Which biaxial strain in the (001) plane gives MnSbS2Br (C2/m) a density of 4.406 g/cm³, within 0.010 g/cm³, is determined here by calculations with MACE-MPA-0 in MACE 0.3.16. Runs could be performed at -3, -2, -1 and 0 % and at no other settings.

To begin with, a run at 0 % gives 4.376 g/cm³. The value so far was too low. Since stretching a crystal usually lowers its density, the next run moved to -2 %, which gave 4.486 g/cm³. The last two runs, joined by a straight line, point to about -0.5 %. The closest available setting, -1 %, gives 4.432 g/cm³. The search therefore ends without a match. Its closest result is 4.432 g/cm³, obtained with -1 %. The target of 4.406 g/cm³ lies between the results for -1 % and 0 %, and a straight line through them would reach it at roughly -0.5 %.